The aim is to find the share of S replaced by Te at which SrS (rock salt) attains a lattice parameter a of 6.16 Å, to within 0.03 Å. Calculations with PBEsol in VASP provide the answer. We restrict the runs to 0, 25, 50, 75 and 100 %, and no intermediate settings are computed.

At 0 %, the first calculation yields 5.98 Å. Because the opening run already sits at the end of the range and falls short of the target, the search can only continue in one direction. The next run uses 50 % and yields 6.33 Å.

A linear estimate places the target at about 26 %. Taking the nearest available setting, 25 %, we obtain 6.17 Å. This is within the tolerance of the target value, so the search ends.